The pressure at which the band gap of AlInO3 (R3c) reaches 4.682 eV, within 0.010 eV, is sought here by calculations with GLLB-SC in GPAW. The calculations were carried out on structures that had already been relaxed with PBE. The settings considered here are restricted to 0, 5, 10 and 15 GPa.

The first run, at 10 GPa, yields 4.599 eV. This value is too low, and a single run does not show in which direction to proceed, so a second run is made at 0 GPa. It gives 4.383 eV. From a straight line through the two most recent results, the target is expected at about 13.8 GPa. The run is made at 15 GPa, the nearest available setting, and gives 4.677 eV. With this value, the target of 4.682 eV is met within the tolerance, so the search was ended after three runs.